## Finding the share of Ga replaced by Al that gives Ga3InO6 (R3) a chosen lattice parameter a

For Ga3InO6 (R3), the task is to locate the share of Ga replaced by Al that gives a lattice parameter a of 5.13 Å, with a tolerance of 0.01 Å. The runs are done with PBEsol in VASP. Runs exist for 0, 33.3, 66.7 and 100 % and for no other settings, so the question has to be answered on this grid.

The first run, at 66.7 %, gives 5.02 Å. We are below the target, and with only one run the way forward is not clear. At 33.3 % the value is 5.08 Å. A straight line through the last two runs reaches the target at about 5 %. The nearest setting available is 0 %, which gives 5.14 Å. With this value inside the tolerance, the search is complete after three runs.

All of the runs discussed so far are collected in the following table in the order they were carried out.

```json
[
  {"share replaced (%)": 66.7, "a (Å)": 5.02},
  {"share replaced (%)": 33.3, "a (Å)": 5.08},
  {"share replaced (%)": 0, "a (Å)": 5.14}
]
```